**Matching a target density within a set of crystals of three elements**

The task is to pick, from 9 crystals of three elements, a crystal whose density is 4.706 g/cm³, within 0.200 g/cm³. The density is computed with optB86b-vdW in VASP, one candidate after another.

As a guide, the mean atomic mass of all candidates is listed here.

| candidate | structure | mean atomic mass (u) |
|---|---|---|
| Cr2GaCo | Heusler | 58.16 |
| TaNbMo2 | P2/m | 116.44 |
| Mn3SnC | Pm-3m | 59.11 |
| Ga4As3N | P-43m | 64.71 |
| RbCoF3 | P4/mmm | 40.28 |
| LiIn2Pt | Heusler | 107.92 |
| AlGa2N3 | I-4m2 | 34.74 |
| NiRuSi4 | R-3m | 45.35 |
| ZrTiGe2 | P2/m | 71.09 |

Earlier results for crystals of three elements suggest that a higher mean atomic mass usually goes with a higher density, and we use that to guide the choice.

Starting with NiRuSi4, the calculated density is 5.304 g/cm³. Since the result is too high, I moved to a crystal with a lower mean atomic mass, namely RbCoF3 (40.28 u), which gives 4.836 g/cm³. This crystal matches the target within tolerance, which ends the search.